Which crystal, of 8 crystals of space group Pmm2, reaches a density of 20.50 g/cm³, within 0.20 g/cm³? Candidates are calculated singly with PW91 in VASP 6.6.1.

Candidates with their known mean atomic mass:

```
candidate  mean atomic mass (u)
AlGa3SbP3                 56.35
AlInAsP                   61.92
Si2GeSn                   61.88
PtIr5W6                  188.27
HfTiPb2O6                 73.68
ZrTiPb2O6                 64.95
AlTlAsP                   84.31
TiSnPb2O6                 67.70
```

Among crystals of space group Pmm2, a higher mean atomic mass has mostly gone with a higher density in earlier results. The choice follows this trend. The first candidate is AlTlAsP, with a density of 5.44 g/cm³. Since the value is too low, PtIr5W6 is tried next for its higher mean atomic mass of 188.27 u. It gives 20.39 g/cm³. This is the crystal that was looked for, so the search ends.